This search goes through 15 crystals that contain chlorine looking for a density of 7.31 g/cm³ within 0.20 g/cm³. The density of each candidate comes from a separate PBEsol calculation in the unnamed plane-wave code. To guide the choice, here is the known mean atomic mass of each candidate.

| candidate | structure | mean atomic mass (u) |
|---|---|---|
| AgCl | CsCl type | 72 |
| LiCl | R3m | 21 |
| HCl | rock salt | 18 |
| HCl | I4mm | 18 |
| CuCl | zinc blende | 49 |
| OsCl4 | Cmmm | 66 |
| CsCdCl3 | cubic perovskite | 70 |
| TlCl | CsCl type | 120 |
| CsCl | rock salt | 84 |
| NaCl3 | Pm-3n | 32 |
| Cs2NaScCl6 | Fm-3m | 55 |
| NaCl | P4mm | 29 |
| Rb2ScAgCl6 | Fm-3m | 54 |
| NaCl | R3m | 29 |
| Na3Cl | P4/mmm | 26 |

Previous results for crystals that contain chlorine show density mostly increasing with mean atomic mass, so the candidates are chosen with that in mind. For CsCdCl3, the first candidate, we get 4.15 g/cm³. Too low, so we pick a candidate with a higher mean atomic mass. TlCl has 120 u and gives 7.44 g/cm³. This is the crystal we were looking for, and the search ends here.